Screening point defects in crystals that contain germanium for a chosen maximum gap near the Fermi level

Calculations with PBEsol in Quantum ESPRESSO 7.5, one candidate at a time, are to find which of 11 point defects in crystals that contain germanium has a maximum gap near the Fermi level of 1.760 eV within 0.100 eV.

Earlier calculations supply the distance to the site's neighbours of the candidates, which the table below collects.

| candidate | crystal structure | defect | mean distance to neighbours (Å) |
|---|---|---|---|
| GeSnO4 | Cmmm | Cl-doped, cell of 24 atoms | 2.422 |
| Si3Ge3N8 | P-6 | 4.17% O | 1.918 |
| Si3GeO8 | P-4 | N-doped, cell of 24 atoms | 1.709 |
| HfGe2SnO8 | I-4 | 6.25% F | 2.067 |
| Si7Ge | R3m | Ga-doped, cell of 32 atoms | 2.377 |
| Si2GeO6 | C2 | 12.5% B | 1.468 |
| Na2GeO3 | Cmc2_1 | Sb-doped, cell of 36 atoms | 1.993 |
| GeO2 | I4_1/amd | P-doped, cell of 30 atoms | 2.240 |
| SiGeO4 | P2_1/c | Sb-doped, cell of 36 atoms | 2.031 |
| Si3Ge5Sn2 | C2 | 20% C | 2.073 |
| Ti3GeO8 | P2/m | 12.5% H | 2.050 |

Among point defects in crystals that contain germanium, a larger distance to the site's neighbours has mostly come with a smaller maximum gap near the Fermi level in earlier results, which guides the selection.

1. The calculation for Si3Ge3N8 with 4.17% O, taken first, yields 2.763 eV.
2. Since the result is too high, Si3Ge5Sn2 with 20% C is taken next, with its larger distance to the site's neighbours of 2.073 Å. It gives 0.203 eV.
3. A linear estimate from the last two results places the target near a distance to the site's neighbours of 1.979 Å. The closest remaining candidate is Sb-doped Na2GeO3 (1.993 Å), which gives 1.783 eV.

With this value inside the tolerance, the search is complete after three runs.